Choice of strain along [010] under uniaxial stress for a target uniaxial stress in Nb2Mo2CN3 (P2/m)

For Nb2Mo2CN3 (P2/m), the uniaxial stress is to be brought to -1.813 GPa, within 0.300 GPa, by choice of strain along [010] under uniaxial stress. Each run is a calculation with SevenNet-0 in SevenNet 0.13.0. The calculations are restricted to the settings -2, -1, +1 and +2 %.

First run: -2 %, result -3.470 GPa.

With the value too low, the next setting is chosen on the side indicated by physics: more stretching needs more tensile stress. This gives +1 %, with the result 1.751 GPa.

A line through the last two points meets the target at about -1.0 %. The run at -1 %, the nearest setting, yields -1.706 GPa.

This meets the target -1.813 GPa within the tolerance. The search ends, having taken three runs.